Which of 12 crystals that contain silver has a mean nearest-neighbour distance of 2.7665 Å, within 0.0300 Å? The search answers this by calculating one candidate at a time with PET-OMat-S in UPET. Each candidate appears below with its known mean atomic mass.

```
candidate             structure  mean atomic mass (u)
Ag2Mo                      Immm                 103.9
AlCoAg2                    R-3m                  75.4
TaAgO3         cubic perovskite                  67.4
AgMo                     P2_1/m                 101.9
InCuAg                     P3m1                  95.4
Ag2MoO4                  spinel                  53.7
NiAgPI                      R3m                  81.1
AgAu2Pd3                   Amm2                 136.8
NiCu2Ag2PdSn2                Pm                  93.2
Li2AgBi                 Heusler                  82.7
LaGa2Ag3O6                 C2/m                  58.2
InAg                       R-3m                 111.3
```

The choice of candidates is guided by earlier results. For crystals that contain silver, those with a higher mean atomic mass mostly have a larger mean nearest-neighbour distance.

NiCu2Ag2PdSn2 is calculated first. It gives 2.7047 Å.

The result is too low. So the search turns to a higher mean atomic mass. The choice is InCuAg, at 95.4 u. Its result is 2.7456 Å.

The result matches the target of 2.7665 Å within the tolerance. The search ends with this crystal.